**The band gap of Si (P6_3/mmc) as a function of strain along [11-20] under uniaxial stress**

We look for the strain along [11-20] under uniaxial stress that brings the band gap of Si (P6_3/mmc) to 0.380 eV, to within 0.010 eV, calculating with r2SCAN in GPAW 26.7.0. The settings available for the runs were 0, +0.5, +1 and +1.5 %, and no others.

We start at 0 %, which gives 0.619 eV. With the first run at an extreme setting and its value too high, every remaining setting lies on one side of it. Of these, we take +0.5 % next, and it gives 0.540 eV. A linear estimate from the last two runs puts the target near +1.51 %, so we run at +1.5 %, the closest setting available, and get 0.387 eV. Since the result now agrees with the target within the tolerance, no further runs are needed.